**Finding the share of Al replaced by Ga at which Sc4Al3InN8 (P2/m) reaches a target bulk modulus**

The task is to bring the bulk modulus of Sc4Al3InN8 (P2/m) to 187 GPa, within 2 GPa, by changing the share of Al replaced by Ga. Each run is a PBEsol calculation in the unnamed plane-wave code. The available settings are 0, 33.3, 66.7 and 100 %. Runs at any other setting are not possible.

We begin with 100 % and obtain 176 GPa.

The first run used the setting at one end of the range, and its result was too low. Only settings on one side remain. The next run uses 33.3 % and gives 212 GPa.

We draw a straight line through the last two results. It meets the target near 80 %. We run at 66.7 %, the closest setting, and get 188 GPa.

The result lies within the tolerance of the target value. We stop.